The question was which of 11 films with (101) faces would reach an ionisation energy of 8.605 eV, to within 0.100 eV. To answer it, the ionisation energy was calculated for one candidate after another with HSE06@PBE, using GPAW. The atomic positions and cell shapes came from an earlier relaxation with r2SCAN.

Before the search, the band gap of each candidate was collected from earlier calculations:

```
candidate	crystal structure	film	band gap (eV)
InTlTe2(101)	I4/mcm	10.9 Å	1.357
TlS(101)	I4/mcm	7.7 Å	2.057
PtS(101)	P4_2/mmc	12.1 Å	1.359
NaMgSb(101)	P4/nmm	11.8 Å	1.118
Bi2SeO2(101)	I4/mmm	7.4 Å	2.602
NaReO4(101)	I4_1/a	9.8 Å	5.425
Na4SeS(101)	P4/mmm	3.8 Å	3.024
MgF2(101)	rutile	7.7 Å	8.301
GeO2(101)	rutile	12.1 Å	3.633
SiGe2(101)	I4_1/amd	3.9 Å, H-capped	2.736
ZnGa2S4(101)	I-42m	4.7 Å	3.345
```

The choice was guided by earlier results for films with (101) faces, in which a larger band gap was mostly found together with a higher ionisation energy.

1. The first calculation was for PtS(101), and the result was 6.206 eV.
2. This was too low, so a crystal with a larger band gap was chosen next: GeO2(101), whose band gap was 3.633 eV. It gave 8.647 eV.

This matched the target of 8.605 eV, and the search was stopped.